Which thickness of a film with (001) faces gives TiSi2 (Cmcm) a density of states near the Fermi level of 0.737 states/eV per atom, within 0.020 states/eV per atom? We find out by calculation with PBE in CP2K. Runs are available only at 3.6, 5.4, 7.2 and 8.9 Å.

The starting point is 8.9 Å. There the value is 0.356 states/eV per atom. The search starts at the edge of the range of settings. That first value is already too low. So every remaining candidate lies on one side. Next comes 7.2 Å. The result is 0.459 states/eV per atom.

The direction was correct. The step was too short. At 5.4 Å, further along, the value is 0.500 states/eV per atom. Right direction, not yet far enough. The run at 3.6 Å yields 0.736 states/eV per atom. So 3.6 Å is the answer: it gives 0.736 states/eV per atom. The search used four runs.